For AlInP2 (P3m1), the share of In replaced by Ga giving a mean nearest-neighbour distance of 2.3831 Å, with a tolerance of 0.0030 Å, was searched for. The calculations were carried out at the PBE level using VASP. For this search, computations are limited to the settings 0, 33.3, 66.7 and 100 %.

The search was started at 0 %. The result was 2.4316 Å.
A value above the target was obtained in the first run, which used a setting at one end of the range. The search is therefore continued on the one remaining side, with 33.3 %. The result is 2.4081 Å.
A linear estimate from the two most recent runs gives about 69 %. Since 66.7 % is the nearest available setting, it was used. The result was 2.3965 Å.
The last step went in the right direction but not far enough. The next run was therefore made further on, at 100 %, and gave 2.3812 Å.
The tolerance is met, and the search is concluded with four runs in total.

The following table lists every run in the sequence in which it was carried out.

```
share replaced (%)  mean nearest-neighbour distance (Å)
0                                                2.4316
33.3                                             2.4081
66.7                                             2.3965
100                                              2.3812
```